We seek the share of Cu replaced by Ag at which Cu3AsS4 (I-42m) has a mean nearest-neighbour distance of 2.3372 Å, to within 0.0030 Å. The mean nearest-neighbour distance is calculated with PET-MAD-S 1.6 using UPET. Consider only 0, 33.3, 66.7, 83.3 and 100 %, since runs at any other setting are not possible here.

A first calculation at 0 % gives 2.2718 Å. At the outermost setting the value is too low. The remaining candidates all lie on one side, and the next is 33.3 %. This run gives 2.2967 Å.

From the last two runs, a linear estimate gives 87 %. The run at the nearest setting, 83.3 %, yields 2.3174 Å. The last step went the right way but not far enough. The next run is at 100 %, further on, and gives 2.3367 Å. This meets the target of 2.3372 Å within the tolerance. The search ends after four runs.

The following table lists each run in turn, from first to last.

```
share replaced (%)  mean nearest-neighbour distance (Å)
0                                                2.2718
33.3                                             2.2967
83.3                                             2.3174
100                                              2.3367
```